**Pressure required for a target minimum direct gap in ScTaO4 (Pc)**

The task is to find the pressure at which the minimum direct gap of ScTaO4 (Pc) reaches 3.32 eV, within 0.02 eV. This is determined by calculations with vdW-DF-C09 in SIESTA 5.4.2. Settings other than 0, 3, 6 and 12 GPa cannot be run.

At 0 GPa, the calculated value is 3.16 eV. Because the first run was made at an end setting and gave a value below the target, the search can continue on one side only. The next run uses 3 GPa and gives 3.31 eV. The result is within the tolerance, so no further runs are needed. Total: two runs.